Target: a minimum direct gap of 2.36 eV for Y2ScAlN4 (C2/m), within 0.01 eV. Setting: strain along [010] under uniaxial stress. Method: HSE06 in VASP 6.6.1. Structural relaxation was done separately, with PBEsol. Calculations are available only at -1, 0, +1 and +2 %.

Run one uses -1 % and gives 2.31 eV. The search began at an end of the available settings. That result falls short of the target. The next candidate is +1 %, on the only side left. It yields 2.37 eV. This meets the target of 2.36 eV: at +1 %, the value is 2.37 eV. The search took two runs.